## Target minimum direct gap among crystals of space group Cm that contain germanium

The search covers 11 crystals of space group Cm that contain germanium. Minimum direct gap is calculated successively with PBE0@PBE in GPAW 26.7.0 until a value within 0.2 eV of 2.0 eV is found. Input structures: relaxed with PBEsol. The candidates and their known mean atomic mass:

```
candidate  mean atomic mass (u)
SiGeSnN4                   39.4
In2SiGeO7                  40.2
Si5Ge3                     44.8
Y2SiGeO7                   35.5
MgAl4GeN6                  24.1
Si10GeSn                   39.3
Si3Ge2                     45.9
Ge2TeS                     76.2
Si4Ge5Sn                   59.4
Al2SiGeO7                  24.2
HfSiGeN4                   47.9
```

For crystals of space group Cm that contain germanium, earlier results indicate that the minimum direct gap is mostly smaller where the mean atomic mass is higher. Candidates are selected accordingly.

The first candidate is SiGeSnN4. Its minimum direct gap is 3.0 eV. Too high. Next candidate with a higher mean atomic mass: Si3Ge2 (45.9 u), result 2.0 eV. This crystal fits the search, which ends after two runs.